Task: determine the biaxial strain in the (010) plane for which the density of In2TeS (Fmmm) equals 5.29 g/cm³ to within 0.01 g/cm³, using r2SCAN calculations in VASP. Calculations can only be run at the following settings: 0, +1, +2 and +3 %.

The first run, at 0 %, gives 5.36 g/cm³. The value so far is too high. Since stretching a crystal usually lowers its density, the next setting to try is +2 %, which gives 5.22 g/cm³. A linear estimate from the last two runs puts the target near +1.0 %. We take the closest setting, +1 %, and obtain 5.29 g/cm³. That lies within the tolerance, and the search is complete after three runs.

The following table sets out each run in turn, in the order in which the calculations were made.

| strain (%) | density (g/cm³) |
|---|---|
| 0 | 5.36 |
| 2 | 5.22 |
| 1 | 5.29 |